This memo describes a search among 14 crystals of three elements for one with a volume per atom of 35.2 Å³, within 0.9 Å³. Candidates are calculated one by one with PBEsol in GPAW. The mean atomic mass of each candidate is already known and is listed below.

| candidate | mean atomic mass (u) |
|---|---|
| RhIr2Mo (P3m1) | 145.82 |
| Fe4CoNi (Pm) | 56.83 |
| Si2N2O (Cmc2_1) | 20.04 |
| GeSnPb2 (Pmm2) | 151.44 |
| Cs2SiP2 (Ibam) | 71.17 |
| Na6SeC (P-6m2) | 28.62 |
| KSnSb (P6_3mc) | 93.19 |
| CdRuP2 (R3m) | 68.86 |
| Zn6TeS5 (P31m) | 56.68 |
| ZnHg3Te4 (P-43m) | 147.19 |
| VRuO3 (R32) | 40.00 |
| HfTiCu3 (P2_1/m) | 83.40 |
| NiWSi4 (F222) | 59.15 |
| ZrHfS4 (R-3m) | 66.33 |

Earlier results for crystals of three elements show that those with a higher mean atomic mass mostly have a larger volume per atom. This guides the choice of the next candidate.

The initial candidate is Si2N2O, which gives 12.1 Å³.

Since the result falls short of the target, the next candidate should have a higher mean atomic mass. This is ZnHg3Te4 (147.19 u), which gives 32.7 Å³.

With the result too low, a candidate with a higher mean atomic mass is selected, namely GeSnPb2 at 151.44 u. It yields 34.4 Å³.

The crystal sought has thus been found after three runs.